## Zr5Hf2CN6 (Cm): finding the right biaxial strain in the (001) plane for a target in-plane stress

Looking for the biaxial strain in the (001) plane that puts the in-plane stress of Zr5Hf2CN6 (Cm) at 5.88 GPa to within 1.00 GPa, using PBEsol calculations in VASP. The available settings are limited to -2.4, -1.2, +1.2 and +2.4 %, and the answer must be sought among these.

At -2.4 % the first run comes out at -13.47 GPa. -1.2 % is the next setting to try, since the current value is too low and more stretching needs more tensile stress. It comes out at -6.45 GPa. A straight line through the last two runs hits the target at about +0.9 %. The nearest available setting is +1.2 %, which gives 5.92 GPa. That matches 5.88 GPa within the tolerance. Search finished.

Here are all the runs from above, in the order they were made:

| strain (%) | in-plane stress (GPa) |
|---|---|
| -2.4 | -13.47 |
| -1.2 | -6.45 |
| 1.2 | 5.92 |